This search aims to find the strain along [001] under uniaxial stress at which TiNbSi4 (Amm2) attains a transverse strain of 0.3 %, to within 0.1 %, using PBEsol calculations in VASP. Because the runs could be performed only at -3, -1.5, +1.5 and +3 %, the search for the wanted value is restricted to these settings.

The first run, at −3 %, gives 0.7 %.

The value so far was too high. Because a crystal that is stretched in one direction usually shrinks across it, the next run used +1.5 %, which gave −0.3 %.

From the last two runs, a linear estimate puts the target at roughly −1.2 %. At −1.5 %, the closest setting available, the result is 0.3 %.

The result falls within the tolerance, which ends the search after three runs.